SIESTA calculations with PBEsol guide the search. The target is a band gap of 0.677 eV for Mg2Zn2CdO5 (R3m), within 0.006 eV. We vary the strain along [0001] under uniaxial stress. Only a fixed set of settings is available: -3, -1.5, 0, +1.5 and +3 %.

We start at −3 %. The result is 0.699 eV.

The first run used a setting at one end of the range and gave a value that is too high. Only settings on one side remain. The next run therefore uses −1.5 %, which gives 0.680 eV.

We are within the tolerance now, and the search stops after two runs.